# Which biaxial strain in its plane gives WMoSe2S2 (single layer) the wanted electron affinity

I looked for the biaxial strain in its plane at which the electron affinity of WMoSe2S2 (single layer) comes to 4.209 eV, within 0.010 eV, using PBEsol in the unnamed code. Runs are possible only at 0, +0.75, +1.5 and +2.25 %.

The first setting is 0 %. The result is 3.936 eV.
With the first run at the limit of the range giving a value that was too low, every remaining setting lies on one side of it. Next in line was +0.75 %, which gave 4.012 eV.
A linear estimate through the last two runs gives about +2.69 %. +2.25 % is the nearest setting there, with 4.204 eV.
This meets the target of 4.209 eV within the tolerance, and the search stops after three runs.